For GaAlP2 (R3m), the biaxial strain in the (0001) plane is sought that brings the minimum direct gap to 1.54 eV, within 0.04 eV, using PBEsol calculations in the unnamed plane-wave code. The accessible settings are limited to 0, +1.2, +2.4 and +3.6 %.

Run one, at 0 %: 1.79 eV. An extreme setting was tried first and returned a value above the target. The search continues on the one side left, with +2.4 %, which gives 1.23 eV.

Drawing a straight line through the last two points puts the target near +1.1 %. At +1.2 %, the nearest available setting, the value is 1.51 eV. This is within the tolerance, so the search ends.